We search 14 films with (11-20) faces for a surface energy of 0.448 J/m² within 0.070 J/m², running PBE in GPAW for one candidate after another.

Known values of mean nearest-neighbour distance from earlier calculations are collected here for all candidates.

```
candidate          crystal structure    film  mean nearest-neighbour distance (Å)
AlGaSbAs(11-20)                 P3m1   8.5 Å                                2.519
Ca2P(11-20)                     R-3m   6.2 Å                                2.748
Na3BrCl2(11-20)                P-6m2   6.0 Å                                2.725
WSiN2(11-20)                    P3m1   5.8 Å                                1.842
Pb3SeS2(11-20)                 P-3m1   8.6 Å                                2.773
HfMoC(11-20)                    P3m1   4.7 Å                                2.086
In2BAs3(11-20)                  P3m1   6.1 Å                                2.324
Li4Mg2GaAu(11-20)                R3m  11.5 Å                                2.751
Ga2CS(11-20)                     R3m   8.8 Å                                2.082
Y2C(11-20)                      R-3m   5.4 Å                                2.312
AlInBiSb(11-20)                  R3m   6.9 Å                                2.754
GaInBi2(11-20)                  R-3m   4.3 Å                                2.857
LiScS2(11-20)                   R-3m   7.4 Å                                2.457
LiCrSeS(11-20)                   R3m   7.2 Å                                2.370
```

For films with (11-20) faces, earlier results link a larger mean nearest-neighbour distance to a lower surface energy in most cases. This trend guides which candidate is tried next.

1. The search begins with GaInBi2(11-20), whose surface energy is 0.287 J/m².
2. Too low. The next candidate, AlInBiSb(11-20), has a smaller mean nearest-neighbour distance of 2.754 Å and gives 0.389 J/m².

The search therefore ends here, with this crystal as the one sought.